There are 9 crystals of space group P3m1. We need one with a band gap of 0.736 eV within 0.080 eV. Each candidate is run separately with PW91 in Quantum ESPRESSO 7.5. Geometry relaxation was done with a different method, PBEsol, before these calculations.

The search starts from the known mean atomic mass of each crystal, listed here.

```json
[
  {"candidate": "Zn3PbS4", "mean atomic mass (u)": 66},
  {"candidate": "ScBN2", "mean atomic mass (u)": 21},
  {"candidate": "GaInSb2", "mean atomic mass (u)": 107},
  {"candidate": "Y3Sc2GaN6", "mean atomic mass (u)": 43},
  {"candidate": "HfSiC2", "mean atomic mass (u)": 58},
  {"candidate": "InAlSb2", "mean atomic mass (u)": 96},
  {"candidate": "ScInN2", "mean atomic mass (u)": 47},
  {"candidate": "ScGaN2", "mean atomic mass (u)": 36},
  {"candidate": "ScAlN2", "mean atomic mass (u)": 25}
]
```

Guide for the choice: among crystals of space group P3m1, a higher mean atomic mass has mostly come with a smaller band gap in earlier results.

First candidate: ScAlN2. Its band gap is 3.294 eV.

The result is above target. We move to a higher mean atomic mass and pick InAlSb2 (96 u). Result: 0.450 eV.

Too low. Next is a crystal with a lower mean atomic mass: Zn3PbS4, at 66 u. It gives 0.747 eV.

That matches the target of 0.736 eV. This is the crystal sought.